Using PBEsol in GPAW, we look for the biaxial strain in the (0001) plane at which TaN (WC type) reaches a mean nearest-neighbour distance of 2.209 Å, allowing 0.001 Å either way. The available settings are -3, -2, -1 and 0 %, and no others can be run.

The first run, at 0 %, gives 2.218 Å. The value so far is too high. Since stretching a crystal usually moves its atoms apart, the next setting to try is -2 %, and it gives 2.200 Å. Drawing a straight line through the last two results puts the target near -1.0 %. We run the closest setting, -1 %, and get 2.208 Å. With that, the result is inside the tolerance and no further runs are needed.

Below is the complete run log for this search, in the order the runs were made.

```
strain (%)	mean nearest-neighbour distance (Å)
0	2.218
-2	2.200
-1	2.208
```